Finding a crystal with a set band gap among crystals of space group C222

The task is to find, among 11 crystals of space group C222, one whose band gap is 5.1 eV, within 0.2 eV. Candidates are calculated one after another with PBE in Quantum ESPRESSO 7.5. All structures used here come from a prior relaxation with PBEsol.

For each candidate, the mean atomic mass is known in advance:

```
candidate,mean atomic mass (u)
ZrHfTi2O8,41
Si2SnO6,30
SiC2O6,16
TiMo2Si6,45
Mg3Cu5,49
AuPdSn8,125
HfSi2O6,37
ZrSi2O6,27
ZrTi2O6,31
AlIn2As3,80
In8AuPd,122
```

For crystals of space group C222, earlier results show that the band gap is mostly smaller where the mean atomic mass is higher. We let this guide the search.

For AlIn2As3, the first crystal calculated, the band gap is 0.4 eV. The result is below the target, which points to a crystal with a lower mean atomic mass. For SiC2O6, with a mean atomic mass of 16 u, the value obtained is 6.6 eV. Drawing a straight line through the two latest results gives a mean atomic mass of about 31 u. We take ZrTi2O6, at 31 u the closest of those left, and get 3.8 eV. Following a straight line through the last two points, we look for a mean atomic mass near 24 u. That leads to ZrSi2O6 (27 u), with a result of 5.1 eV. The result is close enough to 5.1 eV, so we have found the crystal we were after.